For GaAlSb2 (Cm), the aim is to find the share of Sb replaced by As at which the lattice parameter b comes to 4.3032 Å within 0.0200 Å. Calculations with PBE, carried out in VASP 6.6.1, settle the matter. The calculations, however, can be carried out only at the settings 0, 25, 50, 75 and 100 %, and the answer must therefore be sought among these values.

A first calculation at 75 % yields 4.1466 Å. The value so far lies below the target, but one run alone does not reveal the direction in which to move, so a second is made at 100 %, giving 4.0617 Å.

Taking the last two results as lying on a straight line gives an estimate of about 29 % for the target. The closest setting available is 25 %, where the calculation gives 4.3148 Å. The result falls within the tolerance of the target, and the search is complete after three runs.